# Which strain along [1-100] under uniaxial stress gives Ga3InSe2S2 (P3m1) the maximum zone-centre phonon frequency without LO shift we want

The question here is at which strain along [1-100] under uniaxial stress the maximum zone-centre phonon frequency without LO shift of Ga3InSe2S2 (P3m1) reaches 319 cm⁻¹, within 1 cm⁻¹. We answer it with MACE-MPA-0+D3(BJ) calculations in MACE. The available settings are -3, -1.5, 0, +1.5 and +3 %, and no others can be run.

At 0 %, the first calculation gives 311 cm⁻¹. The value is too low, but one run does not show the direction. We try +1.5 % next and get 308 cm⁻¹. The last two runs, joined by a straight line, point to about -4.0 %. So we take -3 %, the closest available setting, which gives 318 cm⁻¹. With that, the result is inside the tolerance and no further runs are needed.